# Finding the biaxial strain in the (0001) plane at which Zr2AlRh4Sb (R-3m) reaches a chosen density

The aim here is to find the biaxial strain in the (0001) plane at which the density of Zr2AlRh4Sb (R-3m) reaches 9.18 g/cm³, within 0.01 g/cm³. This is done with calculations using r2SCAN in the unnamed plane-wave code. Only a fixed set of settings is available for the runs, namely -2, -1, 0, +1 and +2 %.

The search starts at 0 %, where the result is 9.33 g/cm³. At this stage the value is too high. Since stretching a crystal usually lowers its density, the search moved to +1 %, and the calculation there gave 9.25 g/cm³. Following a straight line through the last two points, the target should be reached at about +1.9 %. At +2 %, the closest setting available, the result is 9.18 g/cm³. This result is close enough to the target of 9.18 g/cm³, and the search stops after three runs.